Finding the biaxial strain in the (0001) plane at which NbN (NiAs type) reaches a target in-plane stress

Here is how I found the biaxial strain in the (0001) plane at which NbN (NiAs type) has an in-plane stress of −8.214 GPa, to within 0.800 GPa. All runs were done with r2SCAN in VASP. Bear in mind that the calculations can be set up at -1, -0.5, +0.5 and +1 % and at no other settings.

At +1 %, the first calculation came out at 7.259 GPa. The value so far was too high, and since more stretching needs more tensile stress, the next setting had to lie on the side that corrects this. I chose −0.5 %, which gave −3.918 GPa. A straight line through the last two runs reaches the target at about −1.08 %, and the nearest setting available is −1 %, which gave −7.927 GPa. Since this lies within the tolerance, the search was complete after three runs.